# Which of the crystals of space group P4/mmm has the density we are after?

In this exercise, we search 12 crystals of space group P4/mmm for one with a density of 11.0 g/cm³, to within 0.3 g/cm³. Each candidate is calculated separately with LDA in SIESTA.

The table below lists the mean atomic mass of each candidate, which is already known.

| candidate | mean atomic mass (u) |
|---|---|
| MgCo3O4 | 33 |
| IrRu | 147 |
| TaCo2Cu | 91 |
| CuPbS2 | 84 |
| Mg2SnPCl3 | 44 |
| GaPb2SbO6 | 70 |
| YInN2 | 58 |
| TaCo2Ru | 100 |
| NbFeSn2O6 | 48 |
| Ba2NbFeO6 | 52 |
| ZnCdSn2O4 | 60 |
| AlIn | 71 |

We pick candidates with one trend in mind. In earlier results for crystals of space group P4/mmm, a higher mean atomic mass mostly came with a higher density.

Our first run is for TaCo2Cu, which gives 13.0 g/cm³. That is too high, so the next candidate should have a lower mean atomic mass: AlIn, with 71 u. It gives 5.7 g/cm³. Drawing a straight line through the last two points, we expect the target at a mean atomic mass of about 86 u. We pick CuPbS2, whose mean atomic mass of 84 u is nearest, and get 7.1 g/cm³. This is where the search stops without a match. Going by the results so far and the rule we used to pick candidates, the crystal we want should have a mean atomic mass between 84 u and 91 u. None of the untried candidates falls in that window. The closest we got was TaCo2Cu, with 13.0 g/cm³.